The question for this entry: at which share of Si replaced by Ge does the maximum zone-centre vibration frequency of SiO2 (P1) reach 997.8 cm⁻¹, within 10.0 cm⁻¹? We answer it with PBEsol calculations in the unnamed code. Calculations can be done at 0, 25, 50, 75 and 100 %, and at no other setting.

We start at 100 % and get 960.0 cm⁻¹. With the first run at an end of the range and its value too low, there is just one side left to search. Next in line is 50 %, giving 1084.8 cm⁻¹. Drawing a straight line through the last two points puts the target near 85 %. So we go to 75 %, which gives 1031.0 cm⁻¹. The search ends without a match. The target of 997.8 cm⁻¹ lies between the results for 75 % and 100 %, which are neighbouring settings, but neither result is within the tolerance. The closer one is 75 %, with 1031.0 cm⁻¹. A straight line between the two results reaches the target at about 87 %.